Finding the pressure that gives NiRu3 (Pmmm) the wanted lattice parameter a

The aim here is to find the pressure at which NiRu3 (Pmmm) has a lattice parameter a of 2.6214 Å, within 0.0010 Å. The calculations use PBEsol in GPAW. Keep in mind that results exist only at 0, 2.5, 5 and 7.5 GPa.

The first run, at 2.5 GPa, gives 2.6342 Å. So far the result is too high. We know that pressure usually shortens the lattice parameters, so the search moves to 7.5 GPa. That run gives 2.6211 Å. That result is within the tolerance, which ends the search.